### The bulk modulus of crystals of space group R3m that contain copper: a screening study

The search covers 13 crystals of space group R3m that contain copper, with a target bulk modulus of 148 GPa and a tolerance of 3 GPa. The bulk modulus of one candidate at a time is calculated with EAM in LAMMPS 22 Jul 2025.

Earlier calculations give the following values of mean nearest-neighbour distance for the candidates.

| candidate | mean nearest-neighbour distance (Å) |
|---|---|
| AlCu2Ag | 2.634 |
| Co2Ni3Cu2 | 2.496 |
| CoNi2Cu2 | 2.498 |
| Cu2AgPt | 2.601 |
| Al3Cu3Ag | 2.657 |
| AlCoCu2 | 2.563 |
| Al2Cu2Ag | 2.722 |
| TiAl2Cu | 2.744 |
| Al2CuAg | 2.738 |
| Ti3Cu7Mo3 | 2.557 |
| Co2CuAg | 2.538 |
| Co3Cu2Pt3 | 2.568 |
| Co2Cu2Ag | 2.552 |

Earlier results for crystals of space group R3m that contain copper show that a larger mean nearest-neighbour distance mostly comes with a lower bulk modulus. This trend guides the choice of candidates.

1. The first candidate is TiAl2Cu, with a calculated bulk modulus of 83 GPa.
2. Too low. Moving to a smaller mean nearest-neighbour distance, the next candidate is Co2Cu2Ag (2.552 Å), with a result of 132 GPa.
3. With the result too low, the search turns to a smaller mean nearest-neighbour distance. CoNi2Cu2, with 2.498 Å, gives 147 GPa.

The result agrees with the target of 148 GPa within the tolerance. The search ends with this crystal.